Volume per atom of WS2 (P6_3/mmc) as a function of strain along [11-20] under uniaxial stress

Calculations in SevenNet with SevenNet-l3i5+D3(BJ) are used here. They should find the strain along [11-20] under uniaxial stress at which WS2 (P6_3/mmc) reaches a volume per atom of 17.47 Å³, within 0.01 Å³. Each run must use one of the listed settings. These are -2.25, -1.5, -0.75 and 0 %.

First try: -2.25 %. This gives 17.36 Å³. We know that stretching a crystal usually gives it more volume. The current value is too low. This points to -1.5 % as the next setting. The result is 17.41 Å³.

By a straight line through the last two points, the target lies at about -0.60 %. The run at -0.75 %, the nearest setting, gives 17.47 Å³. The result matches 17.47 Å³ within the tolerance. We stop here.